Goal: find the biaxial strain in the (001) plane at which AlGaO3 (Cm) has a band gap of 3.029 eV (±0.010 eV). All runs used PBE in CP2K 2026.2. Geometries come from an earlier relaxation with PBEsol. Runs are only available at 0, +0.75, +1.5 and +2.25 %.

Starting at 0 %: 3.266 eV.
The value from the first run, at the edge of the available settings, is too high. That leaves one direction only, and +0.75 % gives 3.191 eV.
Drawing a straight line through the last two results gives about +2.37 %. At +2.25 %, the closest setting, the result is 3.023 eV.
Close enough to 3.029 eV, so that ends the search after three runs.

Every run above is in the table below, in the order it was made.

| strain (%) | band gap (eV) |
|---|---|
| 0 | 3.266 |
| 0.75 | 3.191 |
| 2.25 | 3.023 |